At which biaxial strain in the (11-20) plane does the in-plane stress of Mn4SiGe3 (R3) come to -8.595 GPa, to within 0.800 GPa? We answer this question with PET-OMat-S calculations in UPET 0.3.1. Only the settings -3, -1.5, +1.5 and +3 % may be used for runs. Intermediate values are not accessible.

A first calculation at -1.5 % gives a value of -3.709 GPa. As the value found so far is too high and more stretching needs more tensile stress, the search continues with -3 %. The result at this setting is -8.155 GPa. At -3 % we obtain -8.155 GPa, which is within the required tolerance of the target. This concludes the search after two runs.